At which biaxial strain in the (001) plane does the minimum direct gap of ReSeS (P-1) reach 1.10 eV, within 0.02 eV? Calculations with PBE+D3(BJ) in VASP are used to find out. For this, the options are -2, -1, 0, +1 and +2 %, with nothing outside that list.

Run one is at 0 % and comes out at 1.20 eV. That is above the target, and a single run does not show which way to move, so a second run is made at +1 %. It gives 1.09 eV.

That falls within tolerance, which finishes the search in two runs. For exactly 1.10 eV, interpolating between the runs gives a setting of about +0.91 %.